Looking for a target density of states near the Fermi level among films that contain iron

Here's the question. We have 16 films that contain iron. Which one has a density of states near the Fermi level of 0.95 states/eV per atom, within 0.04 states/eV per atom? We calculate the density of states near the Fermi level with PBEsol in Quantum ESPRESSO, one candidate at a time. Earlier calculations gave the mean nearest-neighbour distance for every candidate. The table lists them.

```
candidate	crystal structure	film	mean nearest-neighbour distance (Å)
Fe3Pd(110)	Fm-3m	6.2 Å	2.4873
Fe2AsI(11-20)	P-6m2	3.7 Å	2.4428
MnFeCo2(010)	–	8 Å, Mn at the surface	2.3736
CrAl2FeGe2(001)	P-4m2	5.7 Å	2.5619
FeRu(0001)	–	8 Å, Fe at the surface	2.5369
SrFe2O3(100)	Cmmm	7.7 Å	1.9877
LiFeO2(001)	I4_1/amd	4.1 Å	1.9948
FeNiB2(110)	Amm2	5.2 Å	1.9225
FeCo(110)	CsCl type	8.0 Å	2.3806
FePt(11-20)	R-3m	8.1 Å	2.5622
Fe2CoNi(110)	P4/mmm	4.1 Å	2.3453
FeCo2(001)	I4/mmm	21.3 Å	2.4370
Fe2Au(111)	–	7 Å, Fe at the surface	2.6910
FeCo2NiB2(110)	Fmm2	5.4 Å	2.0231
MgFe2O3(001)	I4/mmm	12.9 Å	2.0822
FeNi3(111)	Cu3Au type	4.0 Å	2.3877
```

In films that contain iron, earlier results link the two. A larger mean nearest-neighbour distance mostly means a higher density of states near the Fermi level. We let that steer the choice.

1. First candidate: Fe2CoNi(110). Result: 0.74 states/eV per atom.
2. The value is too low, so we move to a larger mean nearest-neighbour distance. We take Fe3Pd(110) (2.4873 Å) and get 1.00 states/eV per atom.
3. From the last two points, a straight line gives a mean nearest-neighbour distance of roughly 2.4600 Å. Fe2AsI(11-20) is closest among the rest, at 2.4428 Å. We get 1.15 states/eV per atom.
4. With Fe2AsI(11-20) we drifted away from the target. So there's more to it than the mean nearest-neighbour distance. Let's continue. As the value exceeded the target, MnFeCo2(010), whose mean nearest-neighbour distance is smaller at 2.3736 Å, was calculated next and gave 0.95 states/eV per atom.

So this is the crystal we were looking for.